### Tuning the volume per atom of Si9GeC2 (Pm) through the strain along [100] under uniaxial stress

Calculations with PBEsol in VASP are used to find the strain along [100] under uniaxial stress at which the volume per atom of Si9GeC2 (Pm) comes to 16.40 Å³, within 0.01 Å³. The available runs cover -1, 0, +1 and +2 % and nothing in between.

At 0 %, the first calculation yields 16.28 Å³. The value so far is too low. Since stretching a crystal usually gives it more volume, the next setting to try is +2 %, which gives 16.40 Å³. The value meets the target of 16.40 Å³ within the tolerance. The search is complete after two runs.